We have 12 point defects in crystals that contain indium and want one whose defect formation energy is 2.4 eV, plus or minus 0.1 eV. One candidate at a time, we calculate it with PBE+D3(BJ) in Quantum ESPRESSO 7.5.

Each candidate's maximum shift of a host atom is already known from earlier calculations, and the table shows them.

```
candidate    crystal structure                                                                       defect  max. shift of a host atom (Å)
InSe                     P-6m2    In interstitial, +2% biaxial strain in the (0001) plane, cell of 33 atoms                          0.422
In2SeS                    P3m1                                   In vacancy (site 3 of 4), cell of 31 atoms                          1.243
GaIn3Se3S                 P3m1                                          In-on-Ga antisite, cell of 32 atoms                          0.173
GaInS2                     R3m                                                 In vacancy, cell of 27 atoms                          1.740
Ga3InTeSe3                P3m1  Ga interstitial, −2.4% biaxial strain in the (0001) plane, cell of 33 atoms                          0.290
Ga2In2TeSe3               P3m1         Te vacancy, −3% biaxial strain in the (0001) plane, cell of 31 atoms                          0.365
GaIn3Te2Se2               P3m1                                   Te vacancy (site 1 of 2), cell of 31 atoms                          0.385
In2BiSb                   P4mm                                          Bi-on-In antisite, cell of 32 atoms                          0.098
Ga3InSe3S                 P3m1                                   Ga vacancy (site 3 of 3), cell of 31 atoms                          0.857
GaIn3Se4                  P3m1                                   In vacancy (site 2 of 3), cell of 31 atoms                          1.679
In4Se3S                   P3m1                                   Se vacancy (site 2 of 3), cell of 31 atoms                          0.276
GaIn2S4                   P3m1                                   S vacancy (next to 3 In), cell of 27 atoms                          0.498
```

We can lean on what is known for point defects in crystals that contain indium. There, those with a larger maximum shift of a host atom have mostly shown a higher defect formation energy, and this guides the choice. Let's begin with the Se vacancy in In4Se3S. Its defect formation energy is 2.2 eV. Since that's too low, we look for a larger maximum shift of a host atom. For the Te vacancy in GaIn3Te2Se2 the maximum shift of a host atom is 0.385 Å, and the result is 1.6 eV. The rule of thumb doesn't hold for the Te vacancy in GaIn3Te2Se2: the result got further from the target, so other things matter besides the maximum shift of a host atom. We're under the target, so the next candidate should have a larger maximum shift of a host atom. The Ga vacancy in Ga3InSe3S has 0.857 Å, and it comes out at 2.5 eV. That is within the tolerance, so this crystal is the one we were looking for, found after three runs.